Adjusting the share of Ba replaced by Sr to set the lattice parameter a of Ba3ZrTi2O9 (P-3m1)

We sought the share of Ba replaced by Sr at which the lattice parameter a of Ba3ZrTi2O9 (P-3m1) reaches 5.713 Å, within 0.005 Å, using rigid-ion Morse calculations in LAMMPS 22 Jul 2025. Runs can be carried out only at 0, 33.3, 66.7 and 100 %, with no intermediate settings.

The first run, at 0 %, gives 5.746 Å. With the first run placed at one end of the range of settings and its result too high, all remaining candidates lie on a single side. Among them, 66.7 % comes next, and it gives 5.693 Å.

From a straight line through the last two points, the target should lie at roughly 42 %. The run at 33.3 %, the nearest setting available, yields 5.712 Å. The run at 33.3 % gives 5.712 Å and thus meets the target, which completes the search after three runs.